The aim is to find the pressure at which CdTe (wurtzite) has a width of the top valence band of 2.00 eV, within 0.02 eV. Method: PBEsol in the unnamed plane-wave code. Calculations can be done at -1, 0, 0.3, 0.7, 1.5, 3, 5, 7.5 and 10 GPa and at no other setting.

At -1 GPa the result is 1.76 eV. Starting at the extreme setting left a value that is too low. Every remaining setting lies on one side. The next run uses 0.3 GPa and gives 1.87 eV. The last two results, joined by a straight line, hit the target at about 1.84 GPa. A run at 1.5 GPa, the nearest setting, gives 1.94 eV. A straight line through the two latest runs points to about 2.53 GPa. The run at 3 GPa, closest to it, gives 2.04 eV. No setting meets the target. 1.5 GPa and 3 GPa are neighbours, and the target lies between their results, but neither is within the tolerance. The closest is 3 GPa, with 2.04 eV. A straight line between the two results reaches 2.00 eV at about 2.40 GPa.

The table below lists all runs in the order they were made.

```
pressure (GPa),top valence band width (eV)
-1,1.76
0.3,1.87
1.5,1.94
3,2.04
```